Tuning the Young's modulus of LiPN2 (I-42d) by strain along [100] under uniaxial stress

The question is which strain along [100] under uniaxial stress gives LiPN2 (I-42d) a Young's modulus of 236.88 GPa, within 0.40 GPa. It was answered by calculations with PBEsol in Quantum ESPRESSO. Calculations are available only at the following settings: -1, 0, +1 and +2 %.

Starting from 0 %, the first result is 239.38 GPa. That is too high, and one run alone does not show which way to move, so a second run was made at -1 %. It gives 242.38 GPa.

A straight line through the last two runs reaches the target at about +0.8 %. The nearest available setting is +1 %, which gives 236.65 GPa. This is within the tolerance of the target, so the search stops here after three runs.